**Finding the strain along [100] under uniaxial stress that gives Ga2InP3 (I-4m2) a chosen volume per atom**

The target is a volume per atom of 21.56 Å³ for Ga2InP3 (I-4m2), with a tolerance of 0.02 Å³. Runs with r2SCAN in the unnamed plane-wave code are made at different values of the strain along [100] under uniaxial stress until it is met. No settings other than -3.6, -2.4, -1.2 and 0 % can be run.

Starting at 0 %, the calculation returns 21.99 Å³.

The value so far is too high. It is known that stretching a crystal usually gives it more volume. The next run therefore uses -2.4 %, which gives 21.71 Å³.

Drawing a straight line through the two latest points places the target near -3.7 %. The run is made at -3.6 %, the nearest available setting, and gives 21.55 Å³.

This meets the target of 21.56 Å³ within the tolerance. Three runs were needed in total.

The complete sequence of runs is given in the table that follows.

\begin{tabular}{lr}
\hline
strain (\%) & volume per atom (Å³) \\
\hline
0 & 21.99 \\
-2.4 & 21.71 \\
-3.6 & 21.55 \\
\hline
\end{tabular}